We want the pressure at which HfS2 (CdI2 type) has a band gap of 0.6 eV, give or take 0.1 eV, and find it with r2SCAN+rVV10 in VASP 6.6.1. Any answer must be taken from the settings that can actually be run, which are 0, 2, 4 and 8 GPa.

The first run, at 0 GPa, gives 1.3 eV. The first setting tried sits at the edge of the range, and the result was too high. Only settings on one side are left to try. 2 GPa comes next and yields 1.1 eV.

The linear estimate based on the last two results is about 7.0 GPa, so the next run is at 8 GPa, the nearest available setting. It gives 0.6 eV. That is close enough to the target of 0.6 eV, and the search stops after three runs.